This section determines the pressure for which ZnGaS2Cl (P2/m) attains a volume per atom of 20.441 Å³, to within 0.100 Å³, using PBE calculations in VASP. The calculations are possible at the settings 0, 1.5, 3 and 4.5 GPa and at no others.

The search begins at 4.5 GPa, where the result is 19.296 Å³. Pressure lowers the volume per atom, as is known from physics. With the current value too low, this fixes the side on which the next setting lies, and 3 GPa was therefore run. Its result was 19.841 Å³. By a linear estimate from the two most recent runs, the target lies at about 1.3 GPa. The calculation at the nearest available setting, 1.5 GPa, gives 20.485 Å³. This run, at 1.5 GPa, reaches the target with 20.485 Å³, and the search concludes after three runs.